This search concerns ZnSe (zinc blende) and its phonon-limited hole mobility at 300 K. The target is 81.7 cm²/(V s), with a tolerance of 1.0 cm²/(V s). The setting to vary is the pressure, and the runs use PBEsol in Quantum ESPRESSO. The mobility also draws on other calculations: HSE06 bands from VASP, and GGA electron–phonon couplings from Quantum ESPRESSO. Calculations are available only at 0, 1, 2 and 4 GPa.

The first setting tried is 0 GPa. The calculation gives 77.5 cm²/(V s). The first run was made at a setting at one end of the range, and its value was too low, so only settings on one side remain. The next run therefore uses 1 GPa, which gives 82.1 cm²/(V s). The result lies within the tolerance. The search took two runs in total.